Which of the films that contain oxygen has the electron affinity we are after?

Here we search for an electron affinity of 1.9 eV, within 0.1 eV, among 10 films that contain oxygen. Candidates are calculated one at a time with HSE03 in VASP. The atomic positions and cell shapes were relaxed with PBEsol first. For each candidate, the band gap is known from earlier calculations, as shown in the table.

```
candidate	crystal structure	film	band gap (eV)
Cu2O(111)	Pn-3m	7.3 Å	1.689
Sc2O3(0001)	–	7 Å, O at the surface	6.364
MgTiO3(0001)	–	9 Å, Mg at the surface	4.999
MgTi2SnO6(0001)	–	9 Å, Sn at the surface	3.770
SnO2(001)	Pa-3	10.2 Å	1.723
Ta2O5(010)	–	13 Å, O at the surface	2.003
CdO(11-20)	wurtzite	5.5 Å	1.847
TiO2(001)	I4_1/amd	21.5 Å	2.574
Na2SO4(010)	Fddd	4.9 Å	5.833
HfTiO4(110)	Pmc2_1	10.7 Å	4.431
```

Earlier results for films that contain oxygen show that those with a larger band gap mostly have a smaller electron affinity. We use this to guide the choice. Starting with CdO(11-20), we get an electron affinity of 4.6 eV. The value is too high, so we choose MgTiO3(0001), which has a larger band gap of 4.999 eV. The calculation gives 1.9 eV. We are within the tolerance now, so the search stops here with this crystal after two runs.